The goal was to find, among 13 crystals of four elements, a crystal with an entropy at 298 K of 30.55 J/(K·mol of atoms), give or take 0.60 J/(K·mol of atoms). Candidates were calculated one by one with PET-OMAD-S in UPET 0.3.1. The table below shows the volume per atom for every candidate, taken from earlier calculations.

| candidate | volume per atom (Å³) |
|---|---|
| BaGaSiH (P3m1) | 19.997 |
| CaZnC2O6 (R-3) | 10.655 |
| LaNi2B2C (I4/mmm) | 11.439 |
| Al3PtRhIr (P4mm) | 13.624 |
| K4Li4TeS3 (I4mm) | 23.130 |
| BaGaSnH (P3m1) | 23.164 |
| AlGaIn2Sb4 (P-42m) | 31.624 |
| Mg4Ni3AgSb4 (P-43m) | 19.146 |
| BaMg2SbAs (C2/m) | 28.974 |
| LuY3Ni4Sb4 (P-43m) | 20.390 |
| Ga2InCu3O6 (C2/m) | 11.763 |
| ScGaAsP (R3m) | 24.096 |
| CdSiAsP (I2_12_12_1) | 22.246 |

Earlier results for crystals of four elements showed that those with a larger volume per atom mostly had a higher entropy at 298 K, and this guided the choice. First came AlGaIn2Sb4, and its entropy at 298 K turned out to be 40.59 J/(K·mol of atoms). Too high, and the search moved to a smaller volume per atom, choosing LuY3Ni4Sb4 (20.390 Å³), which gave 35.09 J/(K·mol of atoms). Joining the last two results with a straight line suggested a volume per atom near 11.117 Å³. LaNi2B2C, at 11.439 Å³, was the nearest remaining choice and gave 22.96 J/(K·mol of atoms). A linear estimate from the last two results pointed to a volume per atom of roughly 17.040 Å³. The closest candidate left was Mg4Ni3AgSb4 (19.146 Å³), which gave 33.18 J/(K·mol of atoms). That was too high, so the next candidate had a smaller volume per atom: Al3PtRhIr, with 13.624 Å³. It gave 29.97 J/(K·mol of atoms). The match was close enough to 30.55 J/(K·mol of atoms), and the search among the crystals ended with this one.